Target: a maximum gap near the Fermi level of 1.8 eV, within 0.1 eV. Candidates: 12 point defects in crystals that contain lead. Method: PBEsol in VASP, one calculation per candidate.

The table below shows each candidate's distance to the site's neighbours, as found in earlier calculations.

```
candidate   crystal structure                                           defect  mean distance to neighbours (Å)
PbTiO3                   Cmm2  25% In, −0.5% biaxial strain in the (110) plane                             2.11
LiPb2BiO6                  R3                       Zr-doped, cell of 30 atoms                             2.11
SrPb3Se2S2               R-3m                        K-doped, cell of 32 atoms                             3.17
Li2HfPbSe4               Pmm2                       Sb-doped, cell of 32 atoms                             2.72
Pb3SeS2                I4/mmm                       Cl-doped, cell of 30 atoms                             3.13
Pb6Te5Se                 P2/m                       Sb-doped, cell of 24 atoms                             3.14
NbCoPb           half-Heusler                       Mo-doped, cell of 24 atoms                             2.56
ZrTi2Pb3O9                 Pm                       Nb-doped, cell of 30 atoms                             1.97
MgPbSeS                   R3m                                         14.3% Cl                             2.94
SnPbTe2                  R-3m                                         14.3% Tl                             3.25
Sn2Pb3S5                 C2/m                       Se-doped, cell of 30 atoms                             2.99
PbPTe3                      –                 S-doped, sheet, cell of 30 atoms                             2.64
```

Earlier results for point defects in crystals that contain lead show that those with a larger distance to the site's neighbours mostly have a smaller maximum gap near the Fermi level, which helps guide the choice.

We start with K-doped SrPb3Se2S2. Its maximum gap near the Fermi level comes out at 0.6 eV.

Below target. Next is PbTiO3 with 25% In, chosen for its smaller distance to the site's neighbours (2.11 Å), and it gives 1.8 eV.

This crystal fits the target, and the search ends here.